At what share of S replaced by O does the density of SnS2 (Fd-3m) reach 5.0 g/cm³ within 0.1 g/cm³? Runs with PBEsol in VASP 6.6.1 settle this. Calculations are available only at 0, 12.5, 50, 75 and 100 %, so the answer must be chosen from these settings.

In the first run, at 75 %, the value obtained is 5.3 g/cm³. The value is above the target. As a single point gives no direction, the next run is at 12.5 %, which yields 4.5 g/cm³. A straight line through the two latest results gives about 52 % for the target. The nearest available setting, 50 %, yields 5.0 g/cm³. The target of 5.0 g/cm³ is thereby reached within the tolerance, after three runs in total.